Which of 13 crystals that contain silicon has a mean nearest-neighbour distance of 2.642 Å, within 0.030 Å? Each candidate is calculated in turn. The calculations use SevenNet-l3i5 in SevenNet 0.13.0. The mean atomic mass of every candidate is already known. It is listed below.

```
candidate              mean atomic mass (u)
Co3NiSi8 (Cmmm)                        38.3
HfPtSi (half-Heusler)                 133.9
ZrTa3Si8 (Cm)                          71.6
Co3Ni2Si10 (Immm)                      38.3
ZrSiO4 (I4_1/a)                        30.6
YAl2Si2 (P-3m1)                        39.8
SiGe (Cmc2_1)                          50.4
Ti2TaVSi8 (C222)                       46.0
HfCo2MoSi2 (Pmn2_1)                    74.7
HfSiO4 (P4/nbm)                        45.1
VWMoSi6 (Fmm2)                         55.5
NbCo2NiSi2 (Pmn2_1)                    54.3
Si2Ge3SnN8 (Pm)                        36.1
```

Earlier results cover crystals that contain silicon. In them, a larger mean nearest-neighbour distance usually accompanies a higher mean atomic mass. That trend guides which candidate comes next.

Co3Ni2Si10 is calculated first. Its mean nearest-neighbour distance is 2.301 Å.

That is too low. The next candidate has a higher mean atomic mass. It is HfCo2MoSi2, with a mean atomic mass of 74.7 u. It gives 2.401 Å.

The value falls short. A higher mean atomic mass should help. HfPtSi has 133.9 u and gives 2.641 Å.

The match is found. The search ends here, after three runs.